## Control of the strain normal to the plane of BaSi2 (CdI2 type) by biaxial strain in the (10-10) plane

HSE06 calculations with the unnamed plane-wave code locate the biaxial strain in the (10-10) plane giving BaSi2 (CdI2 type) a strain normal to the plane of 0.381 % (tolerance 0.080 %). The accessible settings are restricted to -1.5, -0.75, +0.75 and +1.5 %.

A first calculation at +0.75 % yields −0.391 %. The value is too low. Since a crystal that is stretched in a plane usually gets thinner across it, the next setting is −1.5 %, which gives 0.780 %.

A straight line through the last two runs reaches the target at about −0.73 %. The nearest available setting, −0.75 %, gives 0.391 %. This is within tolerance of the target, and no further runs are needed.